Finding a crystal with a set minimum direct gap among crystals that contain bismuth

The goal is a minimum direct gap of 2.663 eV, to within 0.060 eV, among 11 crystals that contain bismuth. Candidates are calculated one after another with PBEsol in GPAW 26.7.0. All crystal structures had been relaxed with PBE before these calculations. Already available for every candidate is its mean atomic mass:

| candidate | structure | mean atomic mass (u) |
|---|---|---|
| BiSbTe3 | Cc | 142.7 |
| LiZrTiBiO6 | Cm | 45.1 |
| Rb3BiSbCl9 | P3m1 | 64.7 |
| Cs3BiSbCl9 | P3m1 | 74.9 |
| Tl3BiSbCl9 | P3m1 | 90.2 |
| K3BiSbCl9 | P3m1 | 54.8 |
| ScPb2BiO6 | Fm-3m | 76.4 |
| RbBiO2 | R-3m | 81.6 |
| KHf2BiO6 | Amm2 | 70.1 |
| GaBiO3 | C2/m | 65.3 |
| Na3BiSbCl9 | P3m1 | 51.3 |

In earlier results for crystals that contain bismuth, mean atomic masses and minimum direct gaps mostly move in opposite directions: a higher mean atomic mass, a smaller minimum direct gap. The selection follows this trend. First run: KHf2BiO6, giving 3.765 eV. Since that is too high, Tl3BiSbCl9, with a higher mean atomic mass of 90.2 u, is next. Result: 2.648 eV. This is the crystal that was looked for. Total: two runs.